### Zr2SiGeO8 (R3m): mean nearest-neighbour distance controlled by pressure

To locate the pressure that brings the mean nearest-neighbour distance of Zr2SiGeO8 (R3m) to 1.719 Å (tolerance 0.002 Å), we carried out a series of PBE calculations with VASP. Calculations are available only at the following settings: 0, 1.5, 3 and 6 GPa.

We began at 0 GPa, which yields 1.735 Å.
Because pressure usually brings the atoms closer together, a value that is too high indicates on which side the target lies. The next run was therefore made at 3 GPa and yielded 1.719 Å.
The result is within the tolerance, so no further runs were required.